To find which of 16 crystals of space group P4/mmm reaches an effective electron mass of 0.536 mₑ within 0.020 mₑ, the candidates are calculated in turn with SCAN in VASP. Before these calculations, the structures had been relaxed with a different method, PBEsol.

Before the search begins, the band gap of each candidate is taken from earlier calculations and listed in the table that follows.

```
candidate,band gap (eV)
KScSn2O6,2.08
Ba2SrHf3O9,4.16
Li2NbSbO6,1.67
BaSn3Pb2O9,1.93
KZr2AlO6,0.43
BaCa2Sn3O9,2.04
SrCaSn2O6,2.23
KYZr2O6,3.26
KLaZr2O6,3.60
KZr2BiO6,2.35
Ba2SrSn3O9,1.62
KSn2BiO6,2.27
ScInN2,1.00
CaHf2PbO6,3.35
Ba3HfTi2O9,2.13
Na2NbSbO6,1.48
```

For crystals of space group P4/mmm, earlier results indicate that the effective electron mass is mostly larger where the band gap is larger. The search uses this to decide which candidate to try.

The first calculation is for KZr2BiO6. Its effective electron mass comes out as 0.463 mₑ. Because the value is too low, the search turns to CaHf2PbO6, which has a larger band gap (3.35 eV). The calculation gives 0.699 mₑ. Since the value is too high, a candidate with a smaller band gap is chosen next. This is KYZr2O6, whose band gap is 3.26 eV, and its result is 0.537 mₑ. The search is complete after three runs, because this crystal matches the target within the tolerance.